### Solution sheet: thickness of a film with (11-20) faces and the mean nearest-neighbour distance of NbN (WC type)

The target is a mean nearest-neighbour distance of 2.1259 Å for NbN (WC type), within 0.0020 Å. The setting to vary is the thickness of a film with (11-20) faces. Each run uses PBE in CP2K 2026.2. The choice of setting is limited to 4.4, 5.9, 7.3 and 8.8 Å.

We begin at 5.9 Å and get 2.1298 Å. Too high, and one run gives no direction. A second run follows at 4.4 Å. It gives 2.1252 Å. The value lies within the tolerance, so we stop.